I searched 11 films with (001) faces that contain palladium for a density of states near the Fermi level of 2.21 states/eV per atom, allowing 0.04 states/eV per atom. The calculations were made with PBEsol in the unnamed plane-wave code, one candidate after another.

The table below lists the mean nearest-neighbour distance of each candidate, as known from earlier calculations.

\begin{tabular}{lrrr}
\hline
candidate & crystal structure & film & mean nearest-neighbour distance (Å) \\
\hline
PdSe2(001) & Pa-3 & 6.3 Å & 2.463 \\
AlGaPd16(001) & – & 8 Å, Ga at the surface & 2.655 \\
AlPd8(001) & I4/mmm & 7.7 Å & 2.633 \\
Ni3PdSi4(001) & – & 11 Å, Pd at the surface & 2.275 \\
Pd(001) & fcc & 5.8 Å & 2.715 \\
Pd4S(001) & P-42\_1c & 8.3 Å & 2.282 \\
Ni4PdSi5(001) & – & 14 Å, Pd at the surface & 2.274 \\
Ni2PdSi3(001) & – & 8 Å, Pd at the surface & 2.282 \\
Mn4Fe9Pd2(001) & – & 13 Å, Pd at the surface & 2.414 \\
AlInPd16(001) & – & 8 Å, In at the surface & 2.686 \\
Cu3Pd(001) & – & 14 Å, Pd at the surface & 2.516 \\
\hline
\end{tabular}

Earlier results for films with (001) faces that contain palladium show that those with a larger mean nearest-neighbour distance mostly have a higher density of states near the Fermi level. I used this to guide the choice of candidates.

Starting with Ni2PdSi3(001), I obtained a density of states near the Fermi level of 0.42 states/eV per atom. To bring the value up, the next crystal needed a larger mean nearest-neighbour distance. I took Pd(001), with 2.715 Å, and the result was 2.22 states/eV per atom. This is the crystal sought. The search took two runs in total.